The question is which of 14 films that contain phosphorus reaches an electron affinity of 4.749 eV within 0.050 eV. Calculations with HSE06@PBE in GPAW 26.7.0 address one candidate at a time. Geometry relaxation was done separately, with PBEsol. Band gap from earlier calculations, by candidate:

```
candidate	crystal structure	film	band gap (eV)
Li3AgPCl(11-20)	R3m	14.2 Å	2.3
AlGa2AsP2(100)	I-4m2	3.9 Å	2.5
InBAsP(100)	Pmn2_1	3.7 Å	2.0
Al2InAs2P(010)	Cm	8.1 Å	1.9
GaIn2P3(100)	Imm2	6.1 Å	1.2
AlGa2In3As3P3(010)	Cm	12.2 Å	1.6
GaPO4(110)	C222_1	9.9 Å	5.8
AlGa2In3P6(100)	C2	12.0 Å	1.9
Al3In2AsP4(100)	Imm2	6.0 Å	1.1
Ga5AsP4(010)	Cm	7.8 Å	1.9
AlInAsP(11-20)	P3m1	8.1 Å	2.1
GaInAsP(010)	Pm	18.3 Å	1.6
AlGa2As2P(11-20)	P3m1	5.9 Å	0.9
Ga3InAs2P2(010)	Cm	6.0 Å	0.9
```

For films that contain phosphorus, earlier results indicate that electron affinities mostly fall as band gaps rise. Candidates are chosen accordingly.

Starting with AlGa2AsP2(100), the calculation gives 3.399 eV. Below target. AlGa2As2P(11-20), whose band gap is smaller at 0.9 eV, gives 4.738 eV. This crystal matches the target of 4.749 eV. The search ends after two runs.